## Selecting from crystals that contain mercury by density

The goal is a density of 11.05 g/cm³, within 0.20 g/cm³. We test 10 crystals that contain mercury one by one, using r2SCAN+rVV10 in VASP.

The mean atomic mass is known for every candidate. It is listed below.

```
candidate         mean atomic mass (u)
CrHg2O4 (C2/c)                    73.9
CdHgBr4 (P-4m2)                  105.4
BeHgS2 (P3m1)                     68.4
Ga2HgSe4 (I-4)                    93.7
NiHg4 (Im-3m)                    172.2
Cd2HgTe3 (I-4m2)                 134.7
CdHgS2 (P4/mmm)                   94.3
Hg2O (Pn-3m)                     139.1
CdHg3S4 (Pm-3m)                  105.3
Hg2SeS (Cm)                      128.1
```

Earlier results for crystals that contain mercury show that a higher mean atomic mass mostly goes with a higher density. This guides the choice.

For CdHgS2, the first candidate, the density is 7.63 g/cm³. Since this is too low, a crystal with a higher mean atomic mass is taken next: Hg2O, with a mean atomic mass of 139.1 u, which gives 10.07 g/cm³. Below the target, the search moves to a higher mean atomic mass and takes NiHg4 (172.2 u). This gives 12.85 g/cm³. The search found no matching crystal. Judging by the results and the guiding rule, the wanted mean atomic mass lies between 139.1 u and 172.2 u. The untried candidates all fall outside these limits. Of the computed crystals, Hg2O came nearest, at 10.07 g/cm³.